### Identification of a crystal with a given bulk modulus among crystals of space group P4/mmm that contain chlorine

Among 8 crystals of space group P4/mmm that contain chlorine, one is sought whose bulk modulus equals 51.4 GPa to within 1.0 GPa. Candidates are calculated in turn with SevenNet-l3i5, using SevenNet.

Earlier calculations provide the formation energy for every candidate. These values are given in the following table.

| candidate | formation energy (eV/atom) |
|---|---|
| KCuCl2 | -0.9127 |
| CuAgCl2 | -0.2824 |
| CsKSn2Cl6 | -1.4472 |
| Mg2SnPCl3 | -1.1112 |
| Ag2ClF | -0.6983 |
| Sr2SbCl | -1.5993 |
| CsPbBrCl2 | -1.5061 |
| LiCuCl2 | -1.0473 |

Within crystals of space group P4/mmm that contain chlorine, earlier calculations show that a higher bulk modulus mostly accompanies a higher formation energy. Candidates are chosen with this in mind.

For LiCuCl2, the first candidate, the calculation yields 43.9 GPa.

A higher formation energy is called for, as the last value was too low. For KCuCl2, with a formation energy of -0.9127 eV/atom, the calculation gives 27.2 GPa.

Against the expected tendency, KCuCl2 lies further from the target. Evidently the formation energy does not determine the result alone. The search proceeds. Since the value is too low, CuAgCl2 is calculated next, its formation energy (-0.2824 eV/atom) being higher. The result is 51.8 GPa.

This crystal therefore meets the requirement, and the search ends.